## Sr3Hf2O7 (I4/mmm): the biaxial strain in the (001) plane at which a target mean nearest-neighbour distance is reached

The question is at which biaxial strain in the (001) plane the mean nearest-neighbour distance of Sr3Hf2O7 (I4/mmm) reaches 2.1915 Å, within 0.0008 Å. It is answered by r2SCAN calculations in the unnamed code. Runs can be performed at the following settings only: -1.6, -0.8, 0, +0.8 and +1.6 %.

The search is started at 0 %, where 2.1873 Å results. It is known that stretching a crystal usually moves its atoms apart. With the current value too low, the search was therefore moved to +0.8 %, which gave 2.1916 Å. This result is accepted, as it falls within the tolerance of the target. The search required two runs. By interpolation between runs, the exact value of 2.1915 Å corresponds to about +0.781 %.